In this exercise, we search 11 crystals that contain strontium for one with a transverse speed of sound of 2.7 km/s, to within 0.1 km/s. Each candidate is calculated separately with PET-MAD-S 1.6 in UPET 0.3.1.

For every candidate, the mean atomic mass is known in advance. Here are the values:

| candidate | structure | mean atomic mass (u) |
|---|---|---|
| BaSrF4 | P4/mmm | 50.16 |
| SrSn2 | P4_332 | 108.35 |
| BaSrCd4P4 | C2/m | 79.85 |
| SrMoGeO6 | P312 | 39.13 |
| SrCa3Zn2P4 | Amm2 | 46.25 |
| RbKSr2Cl6 | Cmmm | 51.25 |
| BaSr3F8 | Pm-3m | 46.01 |
| SrLiN | P4_2/mmc | 36.19 |
| BaSrGe6 | Fm-3m | 82.59 |
| BaSrZn2N2F2 | P2_1/m | 52.72 |
| NaSrSb | P-62m | 77.46 |

Among crystals that contain strontium, earlier results show the transverse speed of sound mostly falling as the mean atomic mass rises: a higher mean atomic mass usually means a lower transverse speed of sound. This guides the search.

Our first run is for NaSrSb, which gives 2.4 km/s. Too low. Next is BaSrZn2N2F2, whose mean atomic mass is lower, at 52.72 u. Its result is 2.3 km/s. This goes against the rule of thumb: BaSrZn2N2F2 takes us further from the target. Clearly the mean atomic mass is not the only factor, and the search goes on. We need a higher result, which points to a lower mean atomic mass. SrLiN, with 36.19 u, gives 3.0 km/s. Fitting a straight line through the last two results, the target lies near a mean atomic mass of 43.27 u. So we try BaSr3F8, with a mean atomic mass of 46.01 u, and obtain 2.8 km/s. This lies within the tolerance of the target, so we have found our crystal.